This record addresses the following question: which of 16 crystals that contain iodine has a maximum zone-centre phonon frequency without LO shift of 204.11 cm⁻¹, within 7.00 cm⁻¹? The maximum zone-centre phonon frequency without LO shift is calculated for one candidate at a time with PBEsol in GPAW.

The volume per atom of each candidate is known from earlier calculations and is listed below.

| candidate | volume per atom (Å³) |
|---|---|
| KAgI2 (P-3m1) | 33.7 |
| SrAg4Se2I2 (P4/mmm) | 29.2 |
| Cs3I2Br (C2/m) | 43.5 |
| RbSr2AsI2 (P-6m2) | 38.2 |
| CsCuICl (P4/mmm) | 38.7 |
| Na3I2Br (P4/mmm) | 29.5 |
| KBaI2Br (P4/mmm) | 54.6 |
| Tl2SnPbI6 (P4/mmm) | 45.9 |
| AgI (wurtzite) | 33.9 |
| Cu2ICl (P3m1) | 22.7 |
| Na2AgI3 (P-3m1) | 30.7 |
| RbTl2BiI6 (Fm-3m) | 50.8 |
| CsRbTeI6 (F-43m) | 43.0 |
| Cs2SnPbI6 (P4/m) | 46.3 |
| Cs3I2Br (Cmmm) | 43.5 |
| SrCdAsI (Pmm2) | 40.5 |

Earlier results for crystals that contain iodine show that those with a larger volume per atom mostly have a lower maximum zone-centre phonon frequency without LO shift. This guides the choice of the next candidate. For Na2AgI3, the first crystal calculated, the maximum zone-centre phonon frequency without LO shift is 177.84 cm⁻¹. This result is too low. A crystal with a smaller volume per atom is therefore next. This is SrAg4Se2I2, with a volume per atom of 29.2 Å³. It gives 199.50 cm⁻¹. This value lies within the tolerance, which identifies the crystal sought. The search stops after two runs.